**Finding the shear strain between [0001] and [11-20] that gives MgSe (wurtzite) its target band gap**

This memo tracks a search: for MgSe (wurtzite), what shear strain between [0001] and [11-20] brings the band gap to 4.08 eV within 0.01 eV? Each run uses G0W0@PBE in VASP. We did not relax the structures in this step. That had already been done with PBEsol. The settings available for runs are 0, +1.8, +3.6 and +5.4 %, and only those.

Starting point: +1.8 %, which gives 4.13 eV. Too high so far. One run is not enough to know which way to go, so a second one at +5.4 % follows, giving 4.04 eV. From the last two runs, a linear estimate lands at about +3.8 %. The closest setting we can use is +3.6 %. Result: 4.09 eV. Good enough: it is inside the tolerance band around 4.08 eV, so no further runs are needed.